Finding the biaxial strain in the (110) plane that gives InP (zinc blende) a chosen density

The aim is to find the biaxial strain in the (110) plane at which the density of InP (zinc blende) reaches 4.911 g/cm³, within 0.006 g/cm³. Calculations with Vashishta in LAMMPS 22 Jul 2025 answer this. Runs could be carried out at -2.25, -1.5, -0.75 and 0 % and at no other setting.

A first calculation is made at 0 %. It yields 4.792 g/cm³.

The last result was too low. The correction follows from the fact that stretching a crystal usually lowers its density. The next run was made at -0.75 %. This gave 4.832 g/cm³.

Drawing a straight line through the last two points places the target near -2.23 %. At -2.25 %, the nearest setting, the result is 4.910 g/cm³.

This value is within the tolerance. The search ends after three runs.